Among 13 crystals of three elements, a crystal with a volume per atom of 14.6 Å³, within 0.7 Å³, is sought. Each candidate is calculated in turn with PET-MAD-S 1.6 using UPET 0.3.1. The mean atomic mass of each candidate is already known and is listed below.

| candidate | structure | mean atomic mass (u) |
|---|---|---|
| BaPH | R3m | 56.4 |
| WAsO5 | Pnma | 48.4 |
| TiGeO4 | Cmmm | 30.7 |
| TaAgO3 | cubic perovskite | 67.4 |
| TiNiSi | half-Heusler | 44.9 |
| Ga2BN3 | R3 | 32.0 |
| SnPbO3 | Amm2 | 74.8 |
| PdBiSe | P2_13 | 131.5 |
| In5As2P3 | Cm | 81.7 |
| AlMoN | P4/nmm | 45.6 |
| Na3I2Cl | P-3m1 | 59.7 |
| Y2Ga3N5 | Immm | 45.7 |
| MgZr2Ti | P4/mmm | 63.7 |

In earlier results for crystals of three elements, the volume per atom is mostly larger when the mean atomic mass is higher. This relation is used to select the next candidate. Candidate 1 is In5As2P3, and the result is 26.8 Å³. Since the value exceeds the target, a crystal with a lower mean atomic mass is chosen next. This is TiGeO4, at 30.7 u, which gives 9.9 Å³. From a straight line through the last two results, the target corresponds to a mean atomic mass of about 44.9 u. The nearest candidate left is TiNiSi, with 44.9 u. It gives 14.1 Å³. The search ends here, since this crystal meets the target within the tolerance.